The task is to find, among 10 crystals of space group Pmm2, a crystal with a minimum direct gap of 3.8 eV, within 0.1 eV. The minimum direct gap is computed for one candidate after another, using PBE in GPAW. Earlier calculations provide one number per candidate, the formation energy. The table shows them.

```json
[
  {"candidate": "KScHf2O6", "formation energy (eV/atom)": -3.040},
  {"candidate": "ZrHf2GeO8", "formation energy (eV/atom)": -2.825},
  {"candidate": "Ba3Ti2SnO9", "formation energy (eV/atom)": -2.765},
  {"candidate": "BaZr2GeO6", "formation energy (eV/atom)": -2.808},
  {"candidate": "Ca2TaBiO6", "formation energy (eV/atom)": -2.367},
  {"candidate": "MgZn2Te3", "formation energy (eV/atom)": -0.592},
  {"candidate": "Cs2Pb2I3Cl3", "formation energy (eV/atom)": -1.336},
  {"candidate": "TaNb3N4", "formation energy (eV/atom)": -1.127},
  {"candidate": "ZrTi2Pb3O9", "formation energy (eV/atom)": -2.351},
  {"candidate": "RbLuTeSe", "formation energy (eV/atom)": -1.255}
]
```

For crystals of space group Pmm2, earlier results link the formation energy to the minimum direct gap. A higher formation energy mostly comes with a smaller minimum direct gap. The search follows this trend. First we take Ba3Ti2SnO9. Its minimum direct gap is 2.5 eV. Too low. Next comes KScHf2O6, with a lower formation energy of -3.040 eV/atom. It yields 3.9 eV. This is within the tolerance. So this crystal is the one we were looking for.